# Screening films with (010) faces that contain oxygen for a target electron affinity

Calculations with PBE in Quantum ESPRESSO 7.5, one candidate at a time, look for an electron affinity of 7.08 eV within 0.20 eV among 13 films with (010) faces that contain oxygen. Below are the band gaps of all candidates, as calculated earlier.

```
candidate       crystal structure    film  band gap (eV)
TaAlO4(010)                  Pbcn  11.4 Å           3.41
MgBe3O4(010)                   Cm   7.1 Å           3.91
MgZn4CdO6(010)                 Cm  10.0 Å           1.36
TiO2(010)                    Pbca  13.9 Å           2.28
Y2ScNbO7(010)                  Cm  14.4 Å           3.68
MgV2O6(010)                  C2/m   5.2 Å           2.53
HfSnO4(010)                  Cmmm  13.8 Å           1.73
Sn3PbO8(010)                 Cmmm   6.9 Å           0.59
ZrGeO4(010)                P2_1/m   3.7 Å           3.78
VInO4(010)                   P2/c  11.5 Å           1.66
SiGeO4(010)                P2_1/c   8.7 Å           2.81
TiGeO4(010)                  Cmmm  16.3 Å           1.07
HfTiO4(010)                P2_1/m   7.3 Å           3.49
```

The search is guided by earlier results for films with (010) faces that contain oxygen: where the band gap is larger, the electron affinity is mostly smaller. MgV2O6(010) first. Its electron affinity comes out as 5.09 eV. Since the target is undershot, the next candidate is TiGeO4(010), whose band gap is smaller at 1.07 eV, and it returns 6.52 eV. Below the target, so a smaller band gap is tried next. Sn3PbO8(010), at 0.59 eV, gives 7.01 eV. Close enough to 7.08 eV, so this is the crystal sought.